In this exercise, the band gap of 12 crystals that contain phosphorus is calculated candidate by candidate with LAK in VASP 6.6.1, until one is found at 1.18 eV within 0.10 eV. All structures entered the calculations in the form obtained from an earlier relaxation with PBEsol. The table below gives the mean atomic mass of every candidate, which is known beforehand.

```
candidate     structure  mean atomic mass (u)
AlB3PN3              Cm                  16.6
CaAgPO4            Cmcm                  34.7
YPO4           I4_1/amd                  30.6
EuZn2AsP           P3m1                  77.7
YNi2P2           I4/mmm                  53.6
Al3GaAs2P2           Pm                  45.3
Al3Ga3P2N4           Cm                  34.0
GaIn3P4            Amm2                  67.3
SrTaP2I            Ima2                  91.5
Al2InBSb2AsP       Pmm2                  66.1
In3As2P          P6_3mc                  87.5
GaInP2              R3m                  61.6
```

For crystals that contain phosphorus, earlier results indicate that the band gap is mostly smaller where the mean atomic mass is higher. The choice of candidate is guided accordingly. The first candidate is Al3GaAs2P2. Its band gap comes out as 2.19 eV. This is too high, so a crystal with a higher mean atomic mass is taken next: GaInP2, with a mean atomic mass of 61.6 u. It gives 1.60 eV. From a linear estimate based on the last two results, the target should lie at a mean atomic mass of about 73.2 u. The nearest candidate left is EuZn2AsP (77.7 u), which gives 0.00 eV. The last two results suggest, on a straight line, a mean atomic mass of about 65.8 u. We therefore calculate Al2InBSb2AsP, whose mean atomic mass of 66.1 u is the closest remaining, and obtain 0.26 eV. The closest result of the search was 1.60 eV, obtained for GaInP2. It does not complete the exercise, however. The rule applied throughout, combined with the results so far, confines the wanted mean atomic mass to the interval from 61.6 u to 66.1 u, and no untried candidate has a value there. After four runs, the search is ended without a crystal being found.